### A worked search: volume per atom across crystals of space group Pmn2_1

The task is to find which of 14 crystals of space group Pmn2_1 has a volume per atom of 10.4 Å³, within 0.8 Å³. We shall calculate the volume per atom with PET-OMAD-S in UPET 0.3.1, taking one candidate after another.

The mean atomic mass is already known for all the candidates. It is listed below.

```
candidate,mean atomic mass (u)
TiWO4,49.28
MgCdW2O6,60.04
ZrNiGe2,73.79
ZrPdSi2,63.45
ZnCdTe2,108.25
Ru2SiGe,75.71
TiNiSiGe,51.82
ZnCdO2,52.45
NbBiTe4,135.38
Ge7Sn,78.39
GeSn2C,80.52
CdZnS2,60.48
Ru2TeC,85.44
FeSbAs,84.18
```

In earlier results for crystals of space group Pmn2_1, the mean atomic mass and the volume per atom mostly rise together, with a higher mean atomic mass going with a larger volume per atom. This tells us which candidate to pick. First, Ru2TeC: the calculation gives 15.2 Å³. The result is above the target, so the next candidate should have a lower mean atomic mass. We choose ZrPdSi2, with 63.45 u, and get 15.4 Å³. The result for ZrPdSi2 has moved away from the target, against the rule of thumb, so mean atomic mass is not all that counts. We carry on with the search. We are above the target, so we go to TiWO4, whose mean atomic mass is lower at 49.28 u. This gives 10.7 Å³. This is within the tolerance, so this crystal is the one we were looking for.